This search looks for the thickness of a film with (001) faces at which RbF (rock salt) has a minimum direct gap of 5.22 eV, within 0.01 eV. Each run uses LDA in GPAW 26.7.0. Runs are available only at 5.5, 8.2, 10.9 and 13.7 Å.

At 5.5 Å, the first run gives 5.10 eV. The starting setting was the most extreme one available. Its value fell short of the target. Settings on the far side do not exist, so the search moved the other way. With 10.9 Å, the value is 5.24 eV. Since the target is between the results at 5.5 Å and 10.9 Å, the next run is at 8.2 Å. It gives 5.22 eV. No further runs are needed. The tolerance is met.